### Selecting from films that contain silver by work function

Among 9 films that contain silver, the search looks for a work function of 3.981 eV, within 0.020 eV. Each candidate is calculated in turn with PBE in VASP. For each candidate, the mean nearest-neighbour distance from earlier calculations is as follows.

```
candidate        crystal structure                    film  mean nearest-neighbour distance (Å)
MgNi2AgGe2(100)             Pmn2_1                   8.1 Å                                 2.47
Al3Ag2(001)                   C2/m                  10.0 Å                                 2.68
NiAgRu2(101)                     –  8 Å, Ag at the surface                                 2.55
Hf2Ag(100)                  I4/mmm                   6.4 Å                                 2.98
LiGaAg2(110)               Heusler                   9.0 Å                                 2.72
In4NiAg(100)                  I422                  13.6 Å                                 2.74
AgMo4(010)                    Fmmm                   8.8 Å                                 2.63
LiAg2(0001)                  P-3m1                  13.6 Å                                 2.75
Al2CuAg2(010)                 Immm                   5.9 Å                                 2.65
```

The choice is guided by earlier results for films that contain silver: where the mean nearest-neighbour distance is larger, the work function is mostly smaller.

MgNi2AgGe2(100) is run first and yields 4.394 eV.

That is too high, so a crystal with a larger mean nearest-neighbour distance is next: Al2CuAg2(010), at 2.65 Å. It gives 4.315 eV.

The result exceeds the target, so the search moves to a larger mean nearest-neighbour distance: LiAg2(0001) (2.75 Å) yields 3.978 eV.

With this result the search is complete: this crystal meets 3.981 eV.